Crystals of space group Amm2 screened for a target volume per atom

Here the question is which of 14 crystals of space group Amm2 reaches a volume per atom of 8.6 Å³ within 0.7 Å³, answered by calculating one candidate at a time with PET-OMAD-S in UPET. Each candidate's mean atomic mass, known before the search, is shown below.

```
candidate	mean atomic mass (u)
Sc3Ta3Al2N2	76.0
Sc3Ir2RuP3	79.3
TiTaNbN3	60.6
YSc3In2N6	44.8
Ta3B2C	96.1
CuBiS2	84.2
KNaY4Cu2S8	50.1
V6BC3	35.2
In4Ag3Au2Sn	129.6
HfGeO3	59.8
Zn4Te3Se	90.4
Zr2NbRu3Si3	73.6
Cd7HgTe2Se6	107.3
Al3B5C	16.3
```

In earlier results for crystals of space group Amm2, a higher mean atomic mass usually came with a larger volume per atom. Candidates were selected with this in mind.

Calculation starts with TiTaNbN3, which gives 10.3 Å³.

As the value is above the target, KNaY4Cu2S8 is chosen next for its lower mean atomic mass of 50.1 u, and it gives 21.4 Å³.

Contrary to the rule of thumb, the value for KNaY4Cu2S8 lies further from the target, which indicates that the mean atomic mass alone does not decide the outcome. As the value is above the target, V6BC3 is chosen next for its lower mean atomic mass of 35.2 u, and it gives 9.0 Å³.

This crystal is therefore the one sought, and the search ends here.